The task: find the biaxial strain in the (100) plane that gives Cd3Hg2Te5 (R3m) a mean nearest-neighbour distance of 2.886 Å, within 0.001 Å. We calculate with PBE in CP2K 2026.2. We can run the calculation only at -2, -1, 0, +1 and +2 %.

At 0 % the calculation gives 2.878 Å. Physics points the way here: stretching a crystal usually moves its atoms apart. With the value too low, we pick +1 %. The result is 2.884 Å.

The change helps, but too little. The next run goes further, to +2 %, and yields 2.886 Å. This lies within the tolerance of the target, so the search ends.